### On the dependence of the volume per atom of NbSe2 (P6_3/mmc) on pressure

This section determines the pressure at which NbSe2 (P6_3/mmc) attains a volume per atom of 20.3 Å³, within 0.1 Å³, using PBE+D3(BJ) calculations carried out in VASP 6.6.1. Calculations are available at 0, 1, 2 and 3 GPa and at no other settings.

The first run, at 2 GPa, gives 19.9 Å³. So far the result is too low. It is known that pressure lowers the volume per atom, and this points the search toward 1 GPa. The value there is 20.2 Å³. With this result inside the tolerance, the search stops here, having taken two runs.